In-plane stress of Ta2VC3 (Immm) as a function of biaxial strain in the (100) plane, and where it meets the target

Using PET-MAD-S 1.6 in UPET, I looked for the biaxial strain in the (100) plane that brings the in-plane stress of Ta2VC3 (Immm) to 11.2 GPa, to within 1.0 GPa. I should say that runs are possible at -2.4, -1.2, +1.2 and +2.4 % and at nothing in between.

The first run was at +1.2 %, with a result of 5.9 GPa. The value so far is too low. Since more stretching needs more tensile stress, the next setting belongs on the side that corrects this, so I tried +2.4 %, which gives 11.3 GPa. That meets the target within the tolerance, so there was no need to go further. In all, the search used two runs. Interpolating between the runs, exactly 11.2 GPa would be reached at about +2.38 %.